**Identification of a crystal with a given band gap from among crystals that contain nitrogen**

Using PBE0@PBE in GPAW 26.7.0, the band gap is calculated for one candidate after another, in order to find which of 11 crystals that contain nitrogen reaches 6.4 eV within 0.2 eV. Before these calculations, the structures were relaxed with rVV10. The mean atomic mass is known for every candidate and is given in the following table.

| candidate | structure | mean atomic mass (u) |
|---|---|---|
| AlB5N6 | P-62m | 14 |
| Ge2BrN | Pmn2_1 | 60 |
| AlBN2 | Amm2 | 16 |
| AlB3N4 | C2/m | 14 |
| Al5BN6 | P-62m | 19 |
| BN | P-6m2 | 12 |
| BN | P6_3/mmc | 12 |
| AlN | P-6m2 | 20 |
| BN | rock salt | 12 |
| BN | R3m | 12 |
| AlB3As2N2 | Pmm2 | 30 |

The choice is guided by earlier results for crystals that contain nitrogen: where the mean atomic mass is higher, the band gap mostly takes a smaller value.

1. The first crystal calculated is AlN, with a result of 3.6 eV.
2. Since the value is too low, a candidate with a lower mean atomic mass is chosen, namely BN (P-6m2) (12 u). The calculation gives 6.4 eV.

This crystal therefore satisfies the condition, and the search ends after two runs.